The question here is which of 10 crystals of three elements has an effective hole mass of 0.987 mₑ, to within 0.040 mₑ. I calculated the effective hole mass of the candidates one after another with TASK, using GPAW 26.7.0. The crystal structures were relaxed beforehand with PBEsol.

Earlier calculations provide the minimum direct gap for each of the candidates. These values are collected in the table below.

| candidate | structure | minimum direct gap (eV) |
|---|---|---|
| CdCO3 | R-3c | 5.686 |
| MgZnSe2 | R3m | 3.298 |
| Si4GeSn | I-4m2 | 0.667 |
| Zn2TeSe | P3m1 | 1.878 |
| HfGe5N8 | I-4 | 2.507 |
| AlGaO3 | R3m | 4.707 |
| ZnPbSe2 | R3m | 2.514 |
| K3TeF | Pm-3m | 5.182 |
| HfPtSi | half-Heusler | 2.866 |
| Al2GaAs3 | I-4m2 | 2.365 |

I chose candidates using a trend seen in earlier results for crystals of three elements: those with a larger minimum direct gap mostly also have a larger effective hole mass.

My first calculation was for Al2GaAs3, giving 0.252 mₑ.

The value falls short of the target. I therefore chose a candidate with a larger minimum direct gap, namely K3TeF (5.182 eV), and obtained 0.995 mₑ.

This agrees with 0.987 mₑ within the tolerance, so no further candidates needed to be examined.